The search covers 9 films with (10-10) faces that contain germanium, with the aim of finding an electron affinity of 3.169 eV (tolerance 0.080 eV). Candidates were calculated one after another with PBEsol in GPAW.

The table below lists the band gap of each candidate as known from earlier calculations.

```
candidate,crystal structure,film,band gap (eV)
K2GeF6(10-10),P-3m1,9.7 Å,6.02
GeSn(10-10),wurtzite,"3.7 Å, H-capped",1.30
SiGe2Sn(10-10),P6_3mc,"3.6 Å, H-capped",1.17
Ge3Sn(10-10),P-3m1,"10.8 Å, H-capped",0.26
SiGe(10-10),wurtzite,"16.9 Å, H-capped",0.54
Ge(10-10),R-3,"3.6 Å, H-capped",2.23
SiGe5C6(10-10),P31m,9.5 Å,0.36
SiGe3(10-10),P6_3mc,"13.7 Å, H-capped",0.57
GeC(10-10),wurtzite,"14.0 Å, H-capped",2.44
```

Within films with (10-10) faces that contain germanium, earlier results link a larger band gap to a smaller electron affinity in most cases. The candidates were chosen on this basis.

First, SiGe3(10-10) was calculated. The result is 3.743 eV.

This is above the target, so a crystal with a larger band gap was chosen next: GeSn(10-10), whose band gap is 1.30 eV. It gives 3.523 eV.

The linear estimate from the last two results is a band gap of about 2.47 eV. The closest remaining candidate is GeC(10-10), with 2.44 eV, and it yields 1.905 eV.

The value lies below the target. Ge(10-10), whose band gap is smaller at 2.23 eV, was calculated next and gives 3.157 eV.

This crystal is the one sought, and the search ends after four runs.